The question here is what biaxial strain in the (0001) plane brings the minimum direct gap of SiO2 (P3_221) to 6.599 eV, within 0.009 eV. Runs with PBE in CP2K 2026.2 are used to find it. The geometries were not relaxed with the method used for the values here, but with PBEsol. Calculations exist at 0, +1.2, +2.4 and +3.6 %. Settings in between were not run.

A first run is made at 0 %. It gives 6.621 eV. The search started at one end of the available settings. That first value is too high, so the remaining candidates all lie on one side, and +2.4 % comes next. Its result is 6.515 eV.

The results at 0 % and +2.4 % enclose the target. The run at +1.2 %, between them, gives 6.576 eV. Between the neighbouring settings 0 % and +1.2 %, the result passes through the target of 6.599 eV. Neither of the two results is within the tolerance, however, so no setting is accepted. The closest result comes from 0 % and is 6.621 eV. A linear estimate places the target at about +0.6 %.